The question is which pressure brings the maximum zone-centre phonon frequency without LO shift of SnSiO4 (Cmmm) to 811 cm⁻¹, with a tolerance of 2 cm⁻¹. It is answered with PBE calculations in Quantum ESPRESSO 7.5. No runs can be made at settings other than 0, 2, 4 and 8 GPa.

The search begins at 8 GPa, which gives 848 cm⁻¹. The first run used the setting at one end of the range. Its value was too high. Only settings on one side are left, so 2 GPa is next. It gives 815 cm⁻¹. Moving further in the same direction to 0 GPa gives 804 cm⁻¹. The search ends without a setting inside the tolerance. Of the two neighbours 0 GPa and 2 GPa, which bracket 811 cm⁻¹, the closer result comes from 2 GPa, with 815 cm⁻¹. Interpolating linearly between them gives about 1.3 GPa.